# Which share of Pt replaced by Au gives TiPt8 (I4/mmm) the mean nearest-neighbour distance we want

Using EAM in LAMMPS, we look for the share of Pt replaced by Au at which TiPt8 (I4/mmm) reaches a mean nearest-neighbour distance of 2.878 Å, allowing 0.007 Å either way. The available settings are 0, 37.5, 50, 87.5 and 100 %, and no others can be run.

The first result, at 87.5 %, is 2.856 Å. The value is too low, but one run does not show the direction. We try 50 % next and get 2.807 Å. That moved away from the target, so we switch to the other side and try 100 %. The result is 2.891 Å. No setting hits the target here. 87.5 % and 100 % sit next to each other and their results bracket 2.878 Å, yet both miss the tolerance. The nearest one is 100 %, at 2.891 Å, and interpolating linearly between them puts the target at roughly 95 %.

Here are all the runs described above, in the order we did them:

| share replaced (%) | mean nearest-neighbour distance (Å) |
|---|---|
| 87.5 | 2.856 |
| 50 | 2.807 |
| 100 | 2.891 |